For Co3Rh (P-6m2), the share of Co replaced by Ru is sought at which the maximum atomic spin moment comes to 1.71 μB within 0.05 μB. The runs use PBE in SIESTA. The crystal structures were relaxed with PBEsol beforehand. Calculations are available only at the following settings: 0, 22.2, 55.6 and 77.8 %.

At 77.8 %, the first run yields 0.67 μB. A value that is too low at an extreme setting leaves one direction open. The search moves to 22.2 %, which gives 1.40 μB.

The last step fell short of the target, so the search continues to 0 %, which gives 1.74 μB. The result meets the target of 1.71 μB within the tolerance, so no further run is needed. The search took three runs. An interpolation between the runs gives about 2.0 % for exactly 1.71 μB.